At which share of In replaced by Al does In2AsP (Cm) reach a formation energy of -0.556 eV/atom, within 0.020 eV/atom? This is determined by calculations with r2SCAN in VASP 6.6.1. The permitted settings are 0, 16.7, 66.7, 83.3 and 100 %. No other values can be requested.

Starting value: -0.623 eV/atom at 83.3 %. Since the result falls short of the target and one run cannot show the trend, 100 % is tried next. Result: -0.683 eV/atom. A straight line through the last two runs reaches the target at about 65 %. The nearest available setting is 66.7 %, which gives -0.564 eV/atom. That lies within the tolerance, so no further runs are made.

For reference, the complete list of runs follows, ordered by time of execution.

| share replaced (%) | formation energy (eV/atom) |
|---|---|
| 83.3 | -0.623 |
| 100 | -0.683 |
| 66.7 | -0.564 |